Searching among crystals of space group Amm2 for a crystal with a chosen band gap

Target for this search: a band gap of 3.05 eV, within 0.10 eV, among 15 crystals of space group Amm2. Candidates are calculated in turn with rSCAN in Quantum ESPRESSO. All structures come from an earlier relaxation with r2SCAN.

The mean atomic mass is already known for each candidate and is listed below.

```
candidate      mean atomic mass (u)
Na3Ta2NbB2O12                  36.9
BaTiO3                         46.6
NaNbO3                         32.8
Zr2Ru3MoSi3                    74.0
TaNbMo2P4                      73.7
Zr3HfS8                        59.1
TiTaAl3Co                      61.4
Ta2Ru3MoSi3                    93.9
LiNbO3                         29.6
Ta2NbCN2                       82.5
RbNbO3                         45.3
Zr3HfO8                        48.3
BaCaTi2O6                      36.9
Zn3CdO4                        46.6
Sr2HfTiO6                      49.8
```

Guiding the choice is a rule from earlier results for crystals of space group Amm2: as mean atomic mass rises, band gap mostly falls.

The search begins with BaTiO3, which gives 2.76 eV. Too low. Next is RbNbO3, whose mean atomic mass of 45.3 u is lower, with a result of 2.77 eV. The value lies below the target. A candidate with a lower mean atomic mass is needed. Na3Ta2NbB2O12, at 36.9 u, gives 2.67 eV. That is further from the target than before, so the mean atomic mass of Na3Ta2NbB2O12 did not predict it well. The search continues. Since the result is too low, NaNbO3 is chosen next for its lower mean atomic mass of 32.8 u, and it gives 2.57 eV. Contrary to the rule of thumb, the value for NaNbO3 lies further off, so mean atomic mass does not settle everything. The search goes on from here. Since the result is too low, LiNbO3 is chosen next for its lower mean atomic mass of 29.6 u, and it gives 2.99 eV. Being within the tolerance, this crystal concludes the search.